At which biaxial strain in the (001) plane does the volume per atom of YSc3Al2N6 (C2) come to 11.17 Å³, within 0.03 Å³? Calculations with r2SCAN in the unnamed code are used to answer this. Only the settings -2, -1, 0, +1 and +2 % were available for the runs.

The search begins at -1 %, with a result of 10.84 Å³. With the value too low, the choice of the next setting follows from the fact that stretching a crystal usually gives it more volume. It is 0 %, with a result of 11.01 Å³. Linear estimation from the last two runs gives about +0.9 %. At +1 %, the closest setting available, the result is 11.19 Å³. Here the target of 11.17 Å³ is met within the tolerance, after three runs in total.